This section looks for the biaxial strain in the (001) plane that gives K2Se (antifluorite) a minimum direct gap of 1.95 eV, allowing a tolerance of 0.01 eV. The calculations were carried out with LDA in Elk. Prior to the calculations reported here, each structure was relaxed with PBEsol. In practice, runs were possible at the following settings and no others: -1.5, 0, +1.5 and +3 %.

A first run was made at −1.5 %, and the result is 2.15 eV. The first run used the setting at one end of the available range, and the value it gave was too high. This meant that only the settings on one side of it were left to try, so the next run used 0 %, which gave 2.10 eV. The value moved towards the target without reaching it, so +1.5 % was tried next and gives 2.03 eV. The last two runs, joined by a straight line, point to about +3.2 %. At +3 %, the closest setting to that, the value is 1.95 eV. As this falls within the tolerance, no further runs were needed.